Search over strain along [010] under uniaxial stress for a target volume per atom in SiGeO4 (Cmmm)

Using PBEsol in VASP, we searched for the strain along [010] under uniaxial stress that brings the volume per atom of SiGeO4 (Cmmm) to 8.77 Å³, with a tolerance of 0.01 Å³. Our runs are restricted to 0, +1, +2 and +3 %, which means any answer must come from among these points.

At +1 %, the first calculation returned 8.70 Å³.

Since stretching a crystal usually gives it more volume, and the value found so far was too low, the search shifted to +2 %, where the result was 8.77 Å³.

The result matches the target of 8.77 Å³ within the tolerance, and with two runs made the search was finished.